Finding a target volume per atom among crystals of four elements

Which of 11 crystals of four elements has a volume per atom of 11.443 Å³, within 0.200 Å³? I calculated the volume per atom with PBE in the unnamed plane-wave code, one candidate at a time.

The table below gives the known mean atomic mass of every candidate.

```
candidate   structure  mean atomic mass (u)
MgZnIN            R3m                  57.6
ZrHfGe2O8        Pmmm                  45.2
Ba3ZrNb2O9      P-3m1                  55.5
BaCaSn2O6       I-42m                  51.1
Zn2CdHgSe4         Pm                  95.0
YSc3AlN5          R3m                  32.1
NiPd2PtGe4         Pm                  94.6
BaLaCo2O6      P4/mmm                  49.0
Si2GePb3C6       P31m                  68.5
MgCdSn2O6          R3                  47.0
ZrTiPb2O6        I4/m                  64.9
```

Among crystals of four elements, earlier results show that those with a higher mean atomic mass mostly have a larger volume per atom. I used this to guide the choice.

The first candidate is MgZnIN, and its volume per atom comes out as 17.559 Å³. Too high, so I looked for a lower mean atomic mass and took YSc3AlN5 (32.1 u). The result is 11.521 Å³. This crystal meets the target of 11.443 Å³, and I ended the search here.